### Searching crystals that contain silicon for a target effective electron mass

One at a time, 13 crystals that contain silicon are calculated with PBEsol in GPAW until one shows an effective electron mass of 0.355 mₑ, within 0.030 mₑ. For each candidate, earlier calculations give the band gap shown in the table.

```
candidate,structure,band gap (eV)
Zr3SiO8,C2/m,2.4
Mg3ZnSi2O8,P-3m1,4.0
MgSiSb2,Pna2_1,0.7
ZrSi2O6,C222,5.1
SiGeSnSe6,P2,0.3
SiAs2O7,P2_1/c,2.4
Cd4Si3GeAs4P4,P1,0.9
Tl6SiGeF14,Cmmm,3.4
CdAg2SiSe4,Aem2,0.3
Hf2SiGeO8,P2/m,1.7
SiGe2SnO8,Immm,1.9
Ti2SiSnO8,Imm2,1.6
Be2SiGeAsP3,P1,0.6
```

Earlier results for crystals that contain silicon show that those with a larger band gap mostly have a larger effective electron mass, which guides the choice among these candidates.

The search starts with ZrSi2O6, which gives 0.623 mₑ. That is too high, so a crystal with a smaller band gap comes next: Mg3ZnSi2O8, whose band gap is 4.0 eV. It gives 0.381 mₑ. Since this is within the tolerance of the target value, this crystal is the one that was looked for, found after two runs.